# Screening crystals that contain caesium for a target maximum zone-centre phonon frequency without LO shift

Among 11 crystals that contain caesium, one with a maximum zone-centre phonon frequency without LO shift of 873.0 cm⁻¹, within 30.0 cm⁻¹, is sought. Candidates are calculated one at a time with SevenNet-l3i5 in SevenNet 0.13.0. Earlier calculations give the following values of mean nearest-neighbour distance for the candidates:

```
candidate    structure  mean nearest-neighbour distance (Å)
Cs2Pb3Bi          R-3m                                 3.65
CsB3C5            Amm2                                 1.67
CsLaSn2O6        I-42m                                 2.24
Cs2HgPBr6       P4/mmm                                 2.93
Cs2Zn3N2O       P6/mmm                                 2.45
CsInSn2O6       P4/mmm                                 2.21
Cs3NbO8          I-42m                                 1.93
Cs2IrI3Cl3         R3m                                 2.80
Cs4NbGaBr12       R-3m                                 2.82
Cs2RbBr3        I4/mmm                                 3.58
CsLiTa2O6          R3m                                 2.03
```

The choice is guided by earlier results for crystals that contain caesium: where the mean nearest-neighbour distance is larger, the maximum zone-centre phonon frequency without LO shift is mostly lower. Starting with CsB3C5 gives 1349.2 cm⁻¹. Too high. Next is Cs2Zn3N2O, whose mean nearest-neighbour distance is larger at 2.45 Å, giving 759.2 cm⁻¹. By a straight line through the last two results, the target lies at a mean nearest-neighbour distance of about 2.30 Å. CsLaSn2O6 (2.24 Å) is nearest and yields 620.8 cm⁻¹. With CsLaSn2O6, the result moves away from the target despite its mean nearest-neighbour distance. The search proceeds. Since the value is too low, the search moves to a smaller mean nearest-neighbour distance: Cs3NbO8 (1.93 Å), giving 928.0 cm⁻¹. A straight line through the last two results puts the target at a mean nearest-neighbour distance of about 1.99 Å. Of those left, CsLiTa2O6 comes nearest (2.03 Å) and gives 863.1 cm⁻¹. The result is within the tolerance, and this crystal is the one sought.